I searched 10 films that contain silver for an ionisation energy of 6.27 eV within 0.07 eV. The ionisation energy of each candidate was computed individually with LDA in CP2K. Before these calculations, I relaxed the crystal structures with PBEsol.

I list below the band gap of the candidates, as known from earlier calculations.

```
candidate       crystal structure   film  band gap (eV)
NaAgCl2(110)               P4/mmm  5.5 Å          1.477
AgAsPI(110)                  Pmm2  5.5 Å          0.279
AlAgO2(11-20)                R-3m  4.3 Å          1.449
Ag5Br2Cl3(100)               Immm  3.9 Å          2.151
Ag2O(111)                   Pn-3m  8.1 Å          0.519
ZrInAgTe3(010)             P2_1/m  4.1 Å          0.961
NaSc2AgO4(010)               C2/m  4.8 Å          1.501
Ag2S(100)                    Cmcm  4.7 Å          1.946
CaAgSb(010)                  Pnma  6.8 Å          0.330
Ag2Te(010)                 P2_1/c  6.6 Å          0.486
```

Earlier results show a tendency among films that contain silver: a larger band gap mostly goes with a higher ionisation energy. This served as a guide for the choice.

A first calculation for AgAsPI(110) gave 5.05 eV. To bring the value up, I chose AlAgO2(11-20), whose band gap is larger at 1.449 eV. Its result was 5.56 eV. The value was too low. Ag5Br2Cl3(100) has a larger band gap (2.151 eV) and gave 6.51 eV. From the last two results, a linear estimate pointed to a band gap of about 1.974 eV. Among the remaining candidates, Ag2S(100) was closest, with 1.946 eV, and its result was 5.86 eV. The search produced no crystal with the desired property. The closest value, 6.51 eV, was obtained for Ag5Br2Cl3(100). According to the computed results and the selection rule, a suitable crystal should have a band gap between 1.946 eV and 2.151 eV, but none of the candidates still untried has a band gap in that range.